# Matching a set refractive index within a group of crystals of space group Cmc2_1 that contain oxygen

Goal: a refractive index of 1.777 ± 0.020 among 10 crystals of space group Cmc2_1 that contain oxygen. Candidates are calculated one by one (r2SCAN, the unnamed code). The table lists the band gap of every candidate, as known from earlier calculations.

| candidate | band gap (eV) |
|---|---|
| Li2PNO2 | 6.53 |
| Ti2N2O | 2.44 |
| ScTaO4 | 4.15 |
| LuTaO4 | 4.04 |
| Si2N2O | 5.61 |
| YTaO4 | 4.12 |
| Ge2N2O | 3.39 |
| MgZrTiO5 | 3.74 |
| Li2SiO3 | 6.07 |
| LaTaO4 | 3.88 |

Earlier results for crystals of space group Cmc2_1 that contain oxygen show that those with a larger band gap mostly have a lower refractive index. This guides the choice.

Start with Li2PNO2: 1.689. Below the target, so a smaller band gap is needed: Li2SiO3, at 6.07 eV, gives 1.601. Li2SiO3 moves away from the target, so band gap is not the only factor. Continuing. Since the value was too low, Si2N2O was calculated next, as its band gap of 5.61 eV was smaller. The result was 1.787. The answer is Si2N2O, at 1.787, found in three runs.